Which biaxial strain in the (110) plane brings the Fermi velocity of LuH2 (fluorite) to 7.70 ×10⁵ m/s, within 0.01 ×10⁵ m/s, was established by successive r2SCAN calculations with VASP. Only the settings -0.75, 0, +0.75 and +1.5 % can be examined, as the runs are restricted to these values.

The first calculation, at 0 %, gives 7.67 ×10⁵ m/s. The value is too low, but the direction of the required change is not yet known. A calculation at +0.75 % gives 7.64 ×10⁵ m/s. According to a linear estimate from the last two runs, the target lies near -0.75 %. At -0.75 %, the nearest setting available, the calculation yields 7.70 ×10⁵ m/s. This is close enough to the target of 7.70 ×10⁵ m/s, and the search ended after three runs.